Target: a film height of 3.049 Å for TaS2 (single layer), within 0.004 Å. Setting: biaxial strain in its plane. Method: PBEsol in VASP 6.6.1. Calculations are available only at 0, +0.75, +1.5 and +3 %.

We start at 0 %. This gives 3.069 Å.

The search began at an end of the available settings. That result exceeds the target. The next candidate is +0.75 %, on the only side left. It yields 3.048 Å.

The tolerance is met, and the search ends here.